To find the biaxial strain in the (001) plane that brings the Fermi velocity of ZrN (rock salt) to 9.582 ×10⁵ m/s (within 0.020 ×10⁵ m/s), I ran a series of revPBE+SOC calculations with FLEUR. Before these calculations, the structures had been relaxed with a different method, PBE. You can't pick an arbitrary value here. Runs are possible only at 0, +1, +2 and +3 %.

Starting at +3 %, the run gives 9.471 ×10⁵ m/s.

The first run already used the setting at the end of the range, and the value came out too low. That leaves only the settings on one side to try, so the next run was +1 %. It gave 9.754 ×10⁵ m/s.

A linear estimate from the last two runs says about +2.2 %. So the next run is at +2 %, the nearest available, giving 9.591 ×10⁵ m/s.

That is within the tolerance, so the search stops here.

For reference, here are all the runs described above, in the order they were made:

```
strain (%)	mean Fermi velocity (×10⁵ m/s)
3	9.471
1	9.754
2	9.591
```